We look for the strain along [001] under uniaxial stress at which the band gap of MgZnO2 (Cm) reaches 1.98 eV within 0.01 eV, and answer this with PW91 calculations in SIESTA. A relaxation with PBE provides the crystal structures used here. Calculations are possible at 0, +1.5, +3 and +4.5 % and at no intermediate or further settings.

At +3 %, the first run yields 1.90 eV. To find the direction from a value that is too low, we add a run at +1.5 %, which yields 1.94 eV.

A straight line through the two latest results crosses the target near 0.0 %. We therefore calculate at 0 %, the nearest setting, and get 1.98 eV. With this value inside the tolerance, no further run is needed.